**The elastic constant C12 of crystals of space group P3m1 and the search for a target value**

To find the crystal among 8 crystals of space group P3m1 whose elastic constant C12 is 89 GPa, within 1 GPa, the candidates were calculated one by one with UPET 0.3.1 at the PET-OMat-S+D3(BJ) level.

The table below gives the volume per atom for each candidate, taken from earlier calculations.

```
candidate  volume per atom (Å³)
Ga2InN3                    12.9
Zn4P2IBr                   24.3
BaBeS2                     24.9
ZrHfSnSe6                  24.9
BaBeSe2                    28.4
BaBeTe2                    34.8
LuCuAsI                    26.2
Ga3InTe4                   31.1
```

Among crystals of space group P3m1, previous results suggest that when the volume per atom is larger, the elastic constant C12 is mostly lower, so this relation was used to select candidates.

1. Starting with BaBeS2, the elastic constant C12 comes out as 31 GPa.
2. This is too low, so the next candidate should have a smaller volume per atom: Ga2InN3, with a volume per atom of 12.9 Å³, which gives 89 GPa.

This meets the target of 89 GPa within the tolerance, so the search ends with this crystal after two runs.